Calculations with PBEsol in the unnamed code were used to find the strain along [001] under uniaxial stress that brought the maximum zone-centre phonon frequency without LO shift of MgSe (rock salt) to 195.1 cm⁻¹, within 0.8 cm⁻¹. Settings available for the runs: 0, +1.2, +2.4 and +3.6 %. Nothing in between could be run.

The series began at 0 %, with a result of 189.5 cm⁻¹. The result of the first run, made at an end of the range of settings, was too low. That left only the settings on one side. +1.2 % was tried next and gave 195.2 cm⁻¹. This result was close enough to the target of 195.1 cm⁻¹, within the tolerance, and the search was finished.